At which pressure does the density of CsPbBr3 (cubic perovskite) reach 5.20 g/cm³, within 0.03 g/cm³? LDA calculations in the unnamed plane-wave code answer this. No setting other than -2, -1, 0, 0.3, 0.7, 1.5, 3, 5, 7.5 and 10 GPa can be run.

Run one, at 0.3 GPa: 5.07 g/cm³. The current value is too low, and pressure raises the density. This points to 1.5 GPa as the next setting. It gives 5.28 g/cm³. A straight line through the last two runs reaches the target at about 1.04 GPa. The nearest available setting, 0.7 GPa, gives 5.14 g/cm³. The settings 0.7 GPa and 1.5 GPa are neighbours, and the target of 5.20 g/cm³ falls between their results. Neither is within tolerance. The best available is 0.7 GPa, with 5.14 g/cm³. Interpolation between the two suggests about 1.04 GPa.

The runs, in the order performed, are as follows.

```
pressure (GPa)  density (g/cm³)
0.3                        5.07
1.5                        5.28
0.7                        5.14
```